Matching a desired band gap across crystals of space group P-4m2

To find a crystal among 14 crystals of space group P-4m2 with a band gap of 0.727 eV (within 0.080 eV), candidates were calculated one after another at the PBEsol level using PySCF. Prior to these calculations, all structures were relaxed with PBE. The previously known mean atomic masses of the candidates are collected in the following table.

```
candidate	mean atomic mass (u)
AlInAs2	73
Ga2AsP	61
LuTaO4	70
YNbO4	41
AlInBi2	140
ScNbO4	34
LaNbO4	49
Si3Sn	51
Li2CrTe2	64
Si3Ge	39
Li2TaTe2	90
Li2VTe2	64
ZrTiO4	34
PtIrMo6	120
```

Since earlier results for crystals of space group P-4m2 show that a higher mean atomic mass mostly goes with a smaller band gap, the candidates are chosen with this in mind.

A first calculation for AlInAs2 gives 0.420 eV.

With the result below the target, we turned to Ga2AsP, whose mean atomic mass of 61 u is lower, and found 0.672 eV.

This crystal is therefore the one that was looked for, and the search ends after two runs.